A screen of crystals of space group Pm-3m for a chosen minimum direct gap

Among 9 crystals of space group Pm-3m, we looked for one with a minimum direct gap of 1.266 eV, within 0.080 eV. The minimum direct gap was calculated with r2SCAN in VASP 6.6.1, candidate by candidate. We did not relax the structures here. That had been done earlier with PBEsol.

The mean atomic mass did not need calculating. It was known for all candidates, as follows.

```
candidate  mean atomic mass (u)
Pb4SeS3                     125
Ba3GeSe4                    100
Mg3ZnO4                      25
Cd4SeS3                      78
Ba3GeTe4                    124
Mg3NCl3                      28
Ba3GeS4                      77
Zn3NCl3                      45
Ba3GeO4                      69
```

Earlier results for crystals of space group Pm-3m showed a pattern. Those with a higher mean atomic mass mostly had a smaller minimum direct gap. This guided the choice. A first calculation on Ba3GeS4 gave a minimum direct gap of 1.475 eV. Above the target. A crystal with a higher mean atomic mass was needed. We took Cd4SeS3 (78 u), which gave 1.288 eV. That was within the tolerance, so this crystal was the one sought. No more crystals were tried.